**Finding the pressure that gives W2Mo2Se5S3 (P3m1) a chosen lattice parameter a**

This section looks for the pressure at which W2Mo2Se5S3 (P3m1) has a lattice parameter a of 3.1737 Å. A deviation of 0.0040 Å is allowed. The calculations use PBE+D3(BJ) in the unnamed code. The set of possible settings is 0, 2, 4, 6 and 8 GPa, and no others can be run.

At 0 GPa, the first run gives 3.2288 Å.

So far the result is too high. Since pressure usually shortens the lattice parameters, the next setting should be 2 GPa. The run with 2 GPa gives 3.2089 Å.

A linear estimate from the last two runs puts the target near 5.5 GPa. The closest setting I can use is 6 GPa. The result there is 3.1739 Å.

The target of 3.1737 Å is met within the tolerance. The search took three runs.